The aim was to find the pressure at which the mean nearest-neighbour distance of NaNO3 (R-3c) reached 1.451 Å, within 0.002 Å. Calculations with r2SCAN in VASP 6.6.1 were used. Runs were possible only at 0, 2.5, 5 and 7.5 GPa.

A first calculation at 0 GPa returned 1.480 Å. The value so far was too high. Since pressure usually brings the atoms closer together, the next run used 2.5 GPa, which gave 1.467 Å. A linear estimate from the last two runs put the target near 5.6 GPa. The run at 5 GPa, the closest setting available, gave 1.458 Å. A straight line through the two latest runs gave about 6.9 GPa for the target, so the next run was at 7.5 GPa, the closest available. It gave 1.450 Å. That met the target of 1.451 Å within the tolerance, which closed the search.